# Which of the crystals of space group P4/mmm has the density we are after

Here is the search for a density of 12.8 g/cm³, within 0.3 g/cm³, among 9 crystals of space group P4/mmm. Each candidate was calculated in turn with PBEsol in GPAW.

Each candidate's mean atomic mass was known in advance:

```
candidate   mean atomic mass (u)
Re6GePbC2                    142
Fe2CoPd                       69
TiMoCN                        42
Ba2ScTaO6                     60
Ga2Fe6C                       54
YTiAl2O6                      29
Ge3SnTeSe3                    88
Mg2ZnSnO4                     37
KVO2                          31
```

The guide here was a trend from earlier results for crystals of space group P4/mmm, in which a higher mean atomic mass mostly comes with a higher density. Starting with YTiAl2O6, I got a density of 4.9 g/cm³. Since the result was too low, I moved to a crystal with a higher mean atomic mass, Ge3SnTeSe3 (88 u), and got 6.1 g/cm³. With the result too low, Re6GePbC2 came next because of its higher mean atomic mass (142 u). It gave 17.1 g/cm³. Unfortunately, the search ended without finding it. What the results and the search rule point to is a mean atomic mass between 88 u and 142 u, and there is no untested candidate left in that range. The closest value was that of Re6GePbC2, at 17.1 g/cm³.